For CdS (zinc blende), the share of S replaced by Se is sought at which the band gap equals 2.063 eV within 0.030 eV. The search uses HSE06@PBE as implemented in GPAW. Each structure had already been relaxed with PBEsol, and these calculations were performed on the resulting geometries. The set of permitted settings is limited to 0, 25, 50, 75 and 100 %, and any run must use one of these.

Starting at 25 % yields 1.845 eV. Since the result falls short of the target and one run alone cannot indicate the direction, a second run at 75 % is made. This gives 1.526 eV. Since the value moved further from the target, the next run goes the other way, to 0 %. The result is 2.049 eV. This falls within tolerance, so the search is complete after three runs.

The following table sets out all of the runs above, in the order in which they were performed.

| share replaced (%) | band gap (eV) |
|---|---|
| 25 | 1.845 |
| 75 | 1.526 |
| 0 | 2.049 |